### Control of the volume per atom of HfTi2NbSi4 (Pmmm) by the pressure

Which pressure gives HfTi2NbSi4 (Pmmm) a volume per atom of 15.537 Å³, within 0.030 Å³? Runs with PBE in the unnamed code settle the question. Calculations are available only at the following settings: 0, 2, 4 and 6 GPa.

Starting at 0 GPa, the value comes out as 15.784 Å³.

It is known that pressure lowers the volume per atom. As the value is too high, the search moves to 2 GPa and obtains 15.538 Å³. This is within the tolerance, which ends the search after two runs.